### The ionisation energy of films with (110) faces: locating a crystal with a wanted value

The task is to find which of 15 films with (110) faces has an ionisation energy of 5.15 eV, within 0.06 eV. For this, the ionisation energy of one candidate after another is calculated with PBE+D4, using VASP. For the relaxation of the crystal structures, which was done before these calculations, PBEsol had been used. The table below gives the band gap for each candidate, as obtained in earlier calculations.

| candidate | crystal structure | film | band gap (eV) |
|---|---|---|---|
| GaN(110) | – | 11 Å, Ga at the surface | 1.6 |
| AlN(110) | rock salt | 5.7 Å | 0.8 |
| RbBr(110) | CsCl type | 11.5 Å | 3.7 |
| In2O3(110) | C2/m | 12.7 Å | 1.0 |
| RbI(110) | CsCl type | 18.5 Å | 3.3 |
| CdSe(110) | zinc blende | 12.9 Å | 1.2 |
| ZnSe(110) | zinc blende | 8.0 Å | 2.0 |
| Rb2IBr(110) | P4/mmm | 7.1 Å | 4.1 |
| Ga5B2N7(110) | – | 11 Å, B at the surface | 1.3 |
| Ga5In2N7(110) | – | 11 Å, In at the surface | 0.2 |
| In2PN(110) | – | 8 Å, N at the surface | 0.2 |
| In2AsP(110) | – | 9 Å, P at the surface | 0.9 |
| In2SbAs(110) | – | 9 Å, Sb at the surface | 0.6 |
| In2AsN(110) | – | 9 Å, N at the surface | 0.2 |
| Si2N2O(110) | Cmc2_1 | 18.8 Å | 3.8 |

Among films with (110) faces, a larger band gap has mostly been found together with a higher ionisation energy in earlier results. The search is guided by this rule.

1. The first candidate is GaN(110), for which an ionisation energy of 5.75 eV is obtained.
2. The result lies above the target. For this reason Ga5In2N7(110) is taken next, as its band gap is smaller (0.2 eV). A value of 4.65 eV is obtained.
3. The next candidate is chosen with a straight line through the last two results, which meets the target at a band gap of about 0.8 eV. This is closest to AlN(110) (0.8 eV), which gives 4.60 eV.
4. With AlN(110), the search has moved away from the target, contrary to the rule of thumb. Band gap is thus only a rough guide, and further candidates are tried. A larger band gap should bring the value up, so Ga5B2N7(110) is chosen, with 1.3 eV. Its result is 6.21 eV.
5. If a straight line is drawn through the last two results, the target is expected at a band gap of about 1.0 eV. The closest candidate left is In2O3(110) (1.0 eV), for which 5.95 eV is obtained.
6. A smaller band gap should bring the value down, so In2AsP(110) is chosen, with 0.9 eV. Its result is 5.09 eV.

This crystal is therefore the one that was looked for, and the search is complete.